At which pressure does the lattice parameter c of PtSnS4 (P2/m) come to 6.2762 Å, within 0.0020 Å? Calculations with vdW-DF-cx in SIESTA 5.4.2 are used to answer this. Calculations are available only at the following settings: 0, 1, 2 and 4 GPa.

A first calculation at 1 GPa gives 6.2709 Å. It is known that pressure usually shortens the lattice parameters. With the current value too low, the next run therefore uses 0 GPa and returns 6.2828 Å. Neither 0 GPa nor 1 GPa, which are neighbouring settings, gives a result within the tolerance, although the target of 6.2762 Å lies between their values. The better of the pair is 1 GPa, giving 6.2709 Å. Interpolating linearly, the target would be met at about 0.6 GPa.